For TaSbO5 (Cmmm), the pressure is varied until the minimum direct gap reaches 2.33 eV within 0.04 eV. All runs use HSE06@PBE in GPAW 26.7.0. These calculations start from structures relaxed with another method, PBE. Only the settings 0, 5, 10 and 20 GPa are supported for runs.

At 0 GPa, the first run yields 1.90 eV. With the first run at an end of the range and its value too low, only one direction is left to explore. The workflow continues with 10 GPa: 2.61 eV.

A straight line through the last two runs reaches the target at about 6.1 GPa. The nearest available setting is 5 GPa, which gives 2.31 eV. The result matches the target 2.33 eV within the tolerance, so no further runs are needed.

The following table records every run in the sequence in which it was carried out.

| pressure (GPa) | minimum direct gap (eV) |
|---|---|
| 0 | 1.90 |
| 10 | 2.61 |
| 5 | 2.31 |